In this example, runs with PBE in GPAW are made at different settings of biaxial strain in the (001) plane until the density of Ti3Mo (Fm-3m) lies within 0.004 g/cm³ of 5.971 g/cm³. Only the settings 0, +0.75, +1.5 and +2.25 % can be computed.

A first calculation at 0 % gives 6.003 g/cm³.

So far the value is too high. It is known that stretching a crystal usually lowers its density. The search therefore moves to +0.75 %, with the result 5.974 g/cm³. The result lies within the tolerance of the target value, and the search stops after two runs.